### Matching a target minimum direct gap within crystals of space group P3m1

We search among 13 crystals of space group P3m1 for a crystal with a minimum direct gap of 2.4 eV, within 0.1 eV. We calculate the minimum direct gap for one candidate at a time with r2SCAN in VASP.

The candidates and their known mean atomic mass are as follows.

```json
[
  {"candidate": "MgZn5O6", "mean atomic mass (u)": 37.3},
  {"candidate": "Sc3BN4", "mean atomic mass (u)": 25.2},
  {"candidate": "Ga3AlAs4", "mean atomic mass (u)": 67.0},
  {"candidate": "MgGeSnS3", "mean atomic mass (u)": 52.0},
  {"candidate": "MgHgTeSe", "mean atomic mass (u)": 107.9},
  {"candidate": "SrAlGeH", "mean atomic mass (u)": 47.1},
  {"candidate": "BaHfS3", "mean atomic mass (u)": 82.4},
  {"candidate": "MgSn2Pb3Se6", "mean atomic mass (u)": 113.1},
  {"candidate": "Ga3AsN4", "mean atomic mass (u)": 42.5},
  {"candidate": "Ga5InAs6", "mean atomic mass (u)": 76.1},
  {"candidate": "Pb2SbCl", "mean atomic mass (u)": 142.9},
  {"candidate": "Zn2CdHg3S6", "mean atomic mass (u)": 86.4},
  {"candidate": "Cd2PI", "mean atomic mass (u)": 95.7}
]
```

The choice of candidates follows a trend seen in earlier results for crystals of space group P3m1. In these, a higher mean atomic mass usually comes with a smaller minimum direct gap.

For Ga3AsN4, the first candidate, the calculation gives 0.7 eV. The result lies below the target, which points to Sc3BN4 with its lower mean atomic mass of 25.2 u. It yields 2.4 eV. The crystal thus meets the target of 2.4 eV, and no further candidate is needed.